**GeO2 (P3_221): adjusting share of Ge replaced by Ti to reach a chosen mean nearest-neighbour distance**

Task for GeO2 (P3_221): tune the share of Ge replaced by Ti until the mean nearest-neighbour distance hits 1.8033 Å, within 0.0080 Å. All runs use PBE in ABINIT. The only settings we can calculate are 0, 33.3, 66.7 and 100 %.

We begin with 100 %, which yields 1.8190 Å. Since the first run already uses an extreme setting and its value is too high, the search can only move one way. 33.3 % is next and gives 1.7598 Å.

From the last two runs a straight line gives roughly 82 %. We take 66.7 % as the nearest setting. Result: 1.7788 Å. Between the neighbouring settings 66.7 % and 100 %, the result passes 1.8033 Å, but neither run lands within the tolerance. The closest setting is 100 % with 1.8190 Å. A linear estimate places the target at roughly 87 %.